The task is to pick from 13 crystals of space group P-6m2 one whose maximum zone-centre phonon frequency without LO shift is 836.15 cm⁻¹, to within 20.00 cm⁻¹. I run PET-MAD-S 1.6 calculations in UPET 0.3.1 for one candidate after another. I start from the bulk moduli found in earlier calculations, listed here for each candidate.

| candidate | bulk modulus (GPa) |
|---|---|
| Ta2NbN3 | 275.78 |
| Ta2Nb3N5 | 279.78 |
| Ta2VN3 | 298.34 |
| Hf2NbMoN4 | 243.56 |
| Ti4InSbC2 | 126.87 |
| Ge2Pb | 49.07 |
| BaAlPb | 35.98 |
| Ba2AuPtAs2 | 58.52 |
| TiMo3N4 | 258.67 |
| HfTi5N6 | 254.66 |
| Al3Cd | 76.39 |
| W2SiB | 241.74 |
| Ca2Y2Bi2C | 47.56 |

Among crystals of space group P-6m2, a higher bulk modulus has mostly gone with a higher maximum zone-centre phonon frequency without LO shift in earlier results, and this guides my choice. First I calculate BaAlPb: 258.06 cm⁻¹. The result is below the target. Next I try Ta2VN3, whose bulk modulus is higher (298.34 GPa), and obtain 838.89 cm⁻¹. The result is within the tolerance, so this is the crystal I wanted.